Our task is to find the biaxial strain in the (001) plane that brings the volume per atom of NaCuO (I4/mmm) to 14.739 Å³, within 0.030 Å³. Each trial is a calculation with PBEsol, run in VASP 6.6.1. Only a fixed set of settings can be run: -1, 0, +1 and +2 %.

The first run, at 0 %, gives 14.958 Å³. Here the result is too high. Since stretching a crystal usually gives it more volume, we can tell where to look rather than guess. The next run uses -1 %, and it yields 14.741 Å³. We are now within the tolerance, and the search is complete.